## Searching crystals that contain titanium for a target band gap

The task is to find, among 10 crystals that contain titanium, a crystal with a band gap of 2.692 eV, to within 0.200 eV. Each candidate is calculated separately with PBE0 in VASP. These calculations start from structures relaxed with PBE+D3(BJ).

The mean atomic mass of every candidate is already known and is listed below.

| candidate | structure | mean atomic mass (u) |
|---|---|---|
| HfTiI8 | P2 | 124.16 |
| TiSn2Se3S3 | P3m1 | 68.71 |
| TiSnF8 | Cmmm | 31.86 |
| TiF4 | I4/mmm | 24.77 |
| TiCl4 | P2/c | 37.93 |
| TiPbI6 | R3 | 127.06 |
| Ti3Br4Cl2F6 | C2/m | 43.21 |
| TiSn3Se6S2 | P3m1 | 78.50 |
| ZrTiCl8 | P2 | 42.27 |
| Hf2TiSe3S3 | P3m1 | 81.99 |

For crystals that contain titanium, earlier results link a higher mean atomic mass to a smaller band gap in most cases. The choice of candidates follows this rule. We start with ZrTiCl8 and obtain a band gap of 4.464 eV. The result exceeds the target. We pick a crystal with a higher mean atomic mass, TiSn3Se6S2 at 78.50 u, and obtain 1.522 eV. The last two results, joined by a straight line, point to a mean atomic mass near 64.09 u. Running TiSn2Se3S3, whose mean atomic mass of 68.71 u is the nearest among those left, gives 1.620 eV. The result falls short of the target. We pick a crystal with a lower mean atomic mass, Ti3Br4Cl2F6 at 43.21 u, and obtain 2.594 eV. This is the crystal the search was looking for.